### Solving for the strain along [111] under uniaxial stress at which Li3Sb (Fm-3m) reaches a target uniaxial stress

At which strain along [111] under uniaxial stress does the uniaxial stress of Li3Sb (Fm-3m) come to 0.5 GPa, within 0.1 GPa? We answer this with PBEsol calculations in GPAW 26.7.0. The search is limited to the settings -1, -0.5, +0.5 and +1 %.

We start at −1 %. The result is −1.1 GPa. The value so far is too low. We know that more stretching needs more tensile stress. The next setting is therefore +0.5 %. It gives 0.5 GPa. The result is close enough to 0.5 GPa. No further run is needed.